Setting the uniaxial stress of AlCuAg (P3m1) by strain along [0001] under uniaxial stress

This memo records a search for the strain along [0001] under uniaxial stress at which AlCuAg (P3m1) has a uniaxial stress of 1.664 GPa, within 0.400 GPa, using PBEsol in VASP. Runs are available only at the following settings: -2.4, -1.2, +1.2 and +2.4 %.

Starting at -2.4 %, the calculation gives -3.933 GPa. Value so far: too low. Known behaviour: more stretching needs more tensile stress. Next setting: +1.2 %, result 1.874 GPa.

The result meets the target of 1.664 GPa within tolerance. The search ends after two runs. Interpolated between runs, the value would be exactly 1.664 GPa at roughly +1.07 %.